At which strain along [001] under uniaxial stress does the mean nearest-neighbour distance of ScTa2AlO8 (P2) reach 1.950 Å, within 0.001 Å? This section answers the question with SevenNet-l3i5 calculations in SevenNet. Calculations are available only at 0, +1, +2 and +3 %.

At 0 %, the starting point, the value is 1.943 Å. So far the value is too low. It is known that stretching a crystal usually moves its atoms apart. The next run accordingly used +1 % and obtained 1.946 Å.

A linear estimate from the last two runs places the target near +2.3 %. The closest setting that can be used is +2 %, and it yields 1.950 Å. This lies within the tolerance, and the search ends after three runs.